**Dependence of the maximum zone-centre phonon frequency without LO shift of Ta2ZnSn (Pmmm) on biaxial strain in the (001) plane**

The search described here concerns the biaxial strain in the (001) plane at which the maximum zone-centre phonon frequency without LO shift of Ta2ZnSn (Pmmm) attains 210.5 cm⁻¹, allowing a deviation of 0.8 cm⁻¹. It relies on calculations with PET-OMAD-S, run in UPET. Results can be obtained at -0.8, 0, +0.8 and +1.6 %, and at no other settings.

The first run, at 0 %, gives 205.6 cm⁻¹. This value is too low, and a single run does not indicate in which direction to proceed. A second run is therefore made at +0.8 %, giving 199.1 cm⁻¹.

The last two runs, joined by a straight line, indicate the target at roughly -0.60 %. The closest setting that can be used is -0.8 %, where the result is 210.9 cm⁻¹. The target is thereby reached within the tolerance, and the search closes after three runs.